Among 10 sheets that contain indium, one with a band gap of 1.384 eV within 0.060 eV is sought. Candidates are calculated one after another using PBEsol in GPAW. Values of mean nearest-neighbour distance for the candidates, obtained in earlier calculations, are collected in the table below.

| candidate | mean nearest-neighbour distance (Å) |
|---|---|
| In2SbBr | 2.9139 |
| In2BiSbTe3Se3 | 2.7662 |
| AlIn5TeSe3S2 | 2.5299 |
| AlGa4In7Te2Se10 | 2.5482 |
| InBi2SbS6 | 2.6638 |
| InBiPCl | 2.7417 |
| AlGa2In3S6 | 2.4148 |
| InSnSbTe4 | 2.9950 |
| InBiPBr | 2.8051 |
| InBiPF | 2.5259 |

Among sheets that contain indium, a larger mean nearest-neighbour distance has in earlier results mostly gone together with a smaller band gap, and the selection follows this relation.

For the first candidate, AlGa2In3S6, the calculation gives 2.164 eV.

Since the result is too high, InBi2SbS6 is chosen next for its larger mean nearest-neighbour distance (2.6638 Å). Its calculation yields 0.938 eV.

The last two results, taken on a straight line, point to a mean nearest-neighbour distance of about 2.5732 Å. The closest remaining crystal, AlGa4In7Te2Se10 with 2.5482 Å, gives 1.449 eV.

The search ended without a match. The results so far and the rule that guided the search place the wanted crystal at a mean nearest-neighbour distance between 2.5482 Å and 2.6638 Å, but none of the untried candidates lies in that range. The closest result was that of AlGa4In7Te2Se10, at 1.449 eV.